This search varies the strain along [010] under uniaxial stress for Bi2Sb4Te7Se2 (C2/m). The target is a volume per atom of 32.343 Å³, give or take 0.020 Å³. The calculations use PET-MAD-S 1.6+D3(BJ) in UPET. The settings available for runs are 0, +0.8, +1.6 and +2.4 %, and no others.

The first run, at 0 %, gives 32.310 Å³.
So far the result is too low. Since stretching a crystal usually gives it more volume, the next run uses +0.8 %. The result is 32.392 Å³.
Neither 0 % nor +0.8 % gives a result within the tolerance. Their results lie on either side of 32.343 Å³. Of the two, 0 % comes closer, with 32.310 Å³. A straight line through both results meets the target at about +0.32 %.